The target was a volume per atom of 23.62 Å³ for WTeSe (P-3m1), within 0.05 Å³, reached by varying the biaxial strain in the (0001) plane. The calculations used r2SCAN+D3(BJ) in VASP. Runs were possible only at -1, 0, +1 and +2 %.

The search started at +1 %, which gave 23.28 Å³. The last value came out too low. As stretching a crystal usually gives it more volume, the appropriate side was clear, and +2 % produced 23.64 Å³. Target met at +2 %, with 23.64 Å³, after two runs. An interpolation between the runs placed an exact value of 23.62 Å³ at about +1.94 %.